From 14 crystals that contain germanium, a crystal is to be identified whose band gap is 3.892 eV, within 0.200 eV. The band gap is obtained one candidate at a time from HSE06 calculations in VASP. The geometries used here come from a relaxation carried out beforehand with LDA.

For each candidate, the already known mean atomic mass is listed below.

| candidate | mean atomic mass (u) |
|---|---|
| Si3Ge3N8 (Pm) | 29.6 |
| Sc2TiGeO6 (R3) | 30.6 |
| TiPtGe (half-Heusler) | 105.2 |
| SiGe3 (R3m) | 61.5 |
| Si5Ge (C2/m) | 35.5 |
| MgGeO3 (R-3) | 29.0 |
| Si5GeN8 (Pm) | 23.2 |
| Li8GeO6 (P6_3cm) | 14.9 |
| GeO2 (P4_2/mnm) | 34.9 |
| GeO2 (P3_121) | 34.9 |
| Ge4Te2SeS (C2/m) | 82.1 |
| GeSb2Te2Se2 (I-4m2) | 104.2 |
| Hf3Ge3N8 (Pm) | 61.8 |
| W2MoSi3Ge3 (C2) | 85.1 |

The choice is guided by earlier results for crystals that contain germanium: where the mean atomic mass is higher, the band gap mostly takes a smaller value.

The first crystal calculated is Ge4Te2SeS, with a result of 0.282 eV. To raise the result, the search moves to a lower mean atomic mass: GeO2 (P4_2/mnm), with 34.9 u, gives 3.915 eV. This lies within the tolerance, and the crystal is accordingly the one sought.